The task is to find the biaxial strain in the (100) plane that gives CdHgS2 (Pmm2) a mean nearest-neighbour distance of 2.561 Å, to within 0.001 Å. The runs use PET-OMat-S in UPET 0.3.1. Calculations are available only at the following settings: -3, -2, -1 and 0 %.

We start at 0 % and obtain 2.579 Å. So far the result is too high. It is known that stretching a crystal usually moves its atoms apart. The search therefore continues with -1 % and obtains 2.570 Å.

The linear estimate from the last two runs is about -2.0 %. We take -2 %, the nearest setting available, and obtain 2.561 Å. With this value inside the tolerance, no further runs are needed.